What pressure gives Hf (hcp) the volume per atom we are after

The question was at which pressure the volume per atom of Hf (hcp) reaches 21.75 Å³, to within 0.07 Å³. I've tried to answer it with PBE calculations in the unnamed code. I should mention that I'm limited to -2, -1, 0, 0.3, 0.7, 1.5, 3, 5 and 10 GPa, and runs at any other setting aren't possible.

Starting at 0 GPa, I obtained 22.55 Å³.

So far the value had come out too high. As pressure lowers the volume per atom, the sensible next step was 0.3 GPa, and that run gave 22.47 Å³.

Going by a straight line through the two most recent runs, the target should lie near 3.00 GPa. I used the nearest available setting, 3 GPa, which gave 21.94 Å³.

Still short of the target, though heading the right way, so I pushed on to 5 GPa and got 21.58 Å³.

So the search ends without a match. The target, 21.75 Å³, falls between the results for the neighbouring settings 3 GPa and 5 GPa, and neither is within the tolerance. The closest result is 21.58 Å³, for 5 GPa. On a straight line between the two, the target would be met at about 4.06 GPa.